Finding the biaxial strain in the (0001) plane that gives Zn2CdHgS4 (P3m1) a chosen maximum zone-centre phonon frequency without LO shift

I want to find the biaxial strain in the (0001) plane at which Zn2CdHgS4 (P3m1) has a maximum zone-centre phonon frequency without LO shift of 445.0 cm⁻¹, within 0.3 cm⁻¹. For this I use Stillinger-Weber in LAMMPS 22 Jul 2025. My calculations are limited to the following settings: -1.2, 0, +1.2 and +2.4 %.

At 0 % I obtain 448.8 cm⁻¹.

The value is too high. With only one run I cannot yet tell in which direction to move, so I make a second run at −1.2 %, which gives 454.0 cm⁻¹.

A straight line through the last two runs reaches the target at about +0.9 %. The nearest setting available is +1.2 %, which gives 444.8 cm⁻¹.

This is near enough to 445.0 cm⁻¹, and the search is finished.

I collect every run from the steps above in the following table, in the order in which they were made.

| strain (%) | max. phonon at Γ, no LO shift (cm⁻¹) |
|---|---|
| 0 | 448.8 |
| −1.2 | 454.0 |
| 1.2 | 444.8 |